An electron affinity of 3.423 eV, with a tolerance of 0.100 eV, is to be found among 12 films that contain oxygen. Each candidate is calculated separately with PBE in VASP. The following table lists the previously calculated mean nearest-neighbour distance of each candidate.

| candidate | crystal structure | film | mean nearest-neighbour distance (Å) |
|---|---|---|---|
| YCrO3(100) | Pnma | 11.2 Å | 2.01 |
| SnCO4(100) | I-4 | 7.3 Å | 1.50 |
| ZrTiO4(100) | C2/m | 15.4 Å | 1.98 |
| Mg3ZnO4(100) | I4/mmm | 8.5 Å | 2.11 |
| MgBe3O4(010) | Cm | 5.7 Å | 1.62 |
| GeO2(100) | rutile | 9.0 Å | 1.87 |
| Hf3W2O10(001) | – | 8 Å, W at the surface | 1.95 |
| CO2(100) | P4_12_12 | 8.2 Å | 1.31 |
| Nb2O5(010) | Pmmn | 6.5 Å | 1.87 |
| Zn2SnO4(010) | Pbam | 14.6 Å | 1.97 |
| Cs2O(11-20) | R-3m | 10.6 Å | 2.72 |
| Ba2TaBiO6(010) | C2/m | 12.2 Å | 2.14 |

Earlier results for films that contain oxygen indicate that those with a larger mean nearest-neighbour distance mostly have a smaller electron affinity, and the choice was guided by this.

1. For Nb2O5(010), taken as the first candidate, 3.869 eV is obtained.
2. This is too high, so a crystal with a larger mean nearest-neighbour distance is taken next: Zn2SnO4(010), with a mean nearest-neighbour distance of 1.97 Å. It gives 4.992 eV.
3. Against expectation from mean nearest-neighbour distance, the result for Zn2SnO4(010) is further off. Thus mean nearest-neighbour distance is not all that counts, and the search proceeds. As the result is above the target, Ba2TaBiO6(010) was chosen next for its larger mean nearest-neighbour distance (2.14 Å). This gives 2.618 eV.
4. A linear estimate from the last two results places the target near a mean nearest-neighbour distance of 2.08 Å. The closest remaining candidate is Mg3ZnO4(100), at 2.11 Å, which gives 2.524 eV.
5. With Mg3ZnO4(100), the value moved away from the target, which the rule of thumb did not predict. Mean nearest-neighbour distance therefore does not account for everything, and more candidates are tried. As the result is below the target, ZrTiO4(100) was chosen next for its smaller mean nearest-neighbour distance (1.98 Å). This gives 4.082 eV.
6. The linear estimate based on the last two points gives a mean nearest-neighbour distance of about 2.03 Å. Among the candidates not yet calculated, YCrO3(100) is closest at 2.01 Å. It gives 3.486 eV.

The result lies within tolerance, so this is the crystal being searched for.